Target for HfTi3Si8 (Amm2): density of 5.13 g/cm³, tolerance 0.01 g/cm³. The setting varied is biaxial strain in the (100) plane. Calculations use PBE in SIESTA 5.4.2. The grid of settings is fixed at -3, -2, -1 and 0 %, so every run has to use one of these.

The first calculation, at 0 %, returns 5.05 g/cm³. Current result: too low. Because stretching a crystal usually lowers its density, −1 % is the setting to try next. The run gives 5.13 g/cm³. This is within tolerance of the target, so the search ends.